The question is which of 12 crystals of 5 elements has a band gap of 3.878 eV, to within 0.200 eV. Candidates are calculated one after the other with HSE06@PBE in GPAW. The crystal structures were relaxed beforehand with PBEsol.

The candidates and their known mean atomic masses are listed below.

\begin{tabular}{lrr}
\hline
candidate & structure & mean atomic mass (u) \\
\hline
BaSrMgTeO6 & F-43m & 47.28 \\
SrZr2Nb2Pb2O12 & R-3m & 55.91 \\
MgZnSiGeO6 & R3 & 28.64 \\
Al5In2SbAsP5 & Cm & 51.15 \\
AlIn3B2Sb3P3 & P31m & 70.94 \\
K8ZnHgAs2P2 & Pm & 56.47 \\
Mg2Zn2SiGeO8 & Cm & 29.15 \\
BaGaBO3F2 & P6\_3/m & 37.98 \\
Al2Ga2SbAsP2 & P-4 & 56.51 \\
Rb2Se2SN2O3 & Pm & 43.69 \\
Na2Ga2SiGe3O12 & P1 & 31.17 \\
CsKAgBiBr6 & F-43m & 96.83 \\
\hline
\end{tabular}

For crystals of 5 elements, the band gap has mostly decreased as the mean atomic mass increased in earlier results. The choice of the next candidate follows this pattern.

For the first candidate, Al5In2SbAsP5, the band gap is 1.559 eV. This result is too low. A crystal with a lower mean atomic mass is taken next. This is Mg2Zn2SiGeO8, with a mean atomic mass of 29.15 u, and it gives 3.917 eV. With this result the sought crystal is found. The search is complete.